For Rb2PdCl6 (Fm-3m), the thickness of a film with (111) faces is to be found at which the minimum direct gap comes to 1.379 eV, with a tolerance of 0.020 eV. The runs are done with PBEsol in GPAW 26.7.0. Only the settings 5.7, 11.4, 17.1 and 22.7 Å can be used for the runs.

First, 5.7 Å is tried. This gives 1.564 eV.

Too high a value was returned by the first run, made at an extreme setting. This left settings on a single side, of which 17.1 Å was taken next. It gave 1.301 eV.

With the target between the values at 5.7 Å and 17.1 Å, 11.4 Å is chosen. This yields 1.375 eV.

The target of 1.379 eV is reached within the tolerance. No further settings were tried.